Calculations with PBEsol in VASP 6.6.1 are used to find a suitable pressure for AlIn (R-3m). The target is a volume per atom of 18.94 Å³. The tolerance is 0.10 Å³. Only the settings 0, 2, 4 and 8 GPa are available for runs.

At 0 GPa, the first run gives 21.20 Å³. The current value is too high. It is known that pressure lowers the volume per atom. The search therefore moves to 4 GPa, which gives 19.91 Å³.

A straight line through the last two runs reaches the target at about 7.0 GPa. The nearest available setting is 8 GPa. The run at 8 GPa gives 18.96 Å³. The target of 18.94 Å³ is reached within the tolerance. The search stops after three runs.